### Choosing the biaxial strain in the (0001) plane that gives ZrSe2 (R-3m) its target density

Problem: at which biaxial strain in the (0001) plane does the density of ZrSe2 (R-3m) reach 5.253 g/cm³, to within 0.010 g/cm³? This is answered by calculations with optB88-vdW in VASP. The runs are restricted to -1.5, -0.75, 0, +0.75 and +1.5 %, and no other settings are available.

The first run, at 0 %, gives 5.199 g/cm³. So far the result is too low, and stretching a crystal usually lowers its density. This points to -1.5 %, where we obtain 5.313 g/cm³. A straight line through the last two runs reaches the target at about -0.71 %. The nearest available setting is -0.75 %, which gives 5.255 g/cm³. This is within the tolerance of the target, so the search ends here.

The following table sets out each run in turn, in the order in which the calculations were made.

```
strain (%)  density (g/cm³)
0                     5.199
-1.5                  5.313
-0.75                 5.255
```